## Finding the right change in volume per atom among point defects in crystals that contain arsenic

The goal was to find, among 8 point defects in crystals that contain arsenic, a crystal with a change in volume per atom of -1.115 %, give or take 0.100 %. Candidates were calculated one by one with revTPSS in VASP.

The table below shows the distance to the site's neighbours for every candidate, taken from earlier calculations.

```
candidate    crystal structure                      defect  mean distance to neighbours (Å)
Al2Ga3Sb4As               Imm2                      25% Se                            2.531
TaAs                    I4_1md  Sn-doped, cell of 36 atoms                            2.714
Al3Ga2As3P2                 Cm                    16.7% Si                            2.367
GaAs               zinc blende                      25% Si                            2.402
Al3Ga3AsP5                  P1  Pb-doped, cell of 36 atoms                            2.699
GaInSbAs                  P3m1  Pb-doped, cell of 32 atoms                            2.852
Al5AsP4                    R3m                      20% Ge                            2.373
Ga5Sb2As2P                Imm2                      20% Pb                            2.978
```

This rule held for point defects in crystals that contain arsenic in earlier results: those with a larger distance to the site's neighbours mostly had a larger change in volume per atom. It shaped the order of the search.

The calculation for Ga5Sb2As2P with 20% Pb, the first candidate, gave 5.944 %. Too high, and the search moved to a smaller distance to the site's neighbours, choosing GaAs with 25% Si (2.402 Å), which gave -1.083 %. This was the crystal in question, since its value lay within the tolerance of the target.